**Density of Fe3NiB2 (Fmm2) as a function of share of Fe replaced by Co**

We search for the share of Fe replaced by Co that brings the density of Fe3NiB2 (Fmm2) to 8.003 g/cm³. The tolerance is 0.030 g/cm³. All runs use PET-OMat-S in UPET. The settings available for runs are 0, 33.3, 66.7 and 100 %, and no others.

A run at 0 % comes first. It gives 7.626 g/cm³. The first run sat at the edge of the available settings. Its value came out too low. All remaining candidates lie on one side, and 66.7 % is next. It yields 8.020 g/cm³. The result lies within the tolerance. No further runs are needed. An interpolation between the runs puts exactly 8.003 g/cm³ at roughly 63.8 %.